### Finding the biaxial strain in the (001) plane that gives CsPH2O4 (P2_1/m) a chosen minimum direct gap

For CsPH2O4 (P2_1/m), we look for the biaxial strain in the (001) plane at which the minimum direct gap comes to 5.549 eV, within 0.009 eV. Each run is a calculation with revPBE+D3(BJ) in SIESTA 5.4.2. These calculations start from structures that had been relaxed with PBE, not with the method used for the values themselves. Calculations are available only at the following settings: -1.5, -0.75, 0, +0.75 and +1.5 %.

The first run, at 0 %, gives 5.500 eV. Too low, then. One result alone does not show the direction, so the next run is at +1.5 %. The result is 5.410 eV. From a straight line through the two most recent results, the target lies at about −0.82 %. So the next run is at −0.75 %, the nearest available setting. It gives 5.545 eV. With this, the target of 5.549 eV is met within the tolerance, and the search is complete.

For reference, the runs described above are collected in the following table, in the order they were carried out.

| strain (%) | minimum direct gap (eV) |
|---|---|
| 0 | 5.500 |
| 1.5 | 5.410 |
| −0.75 | 5.545 |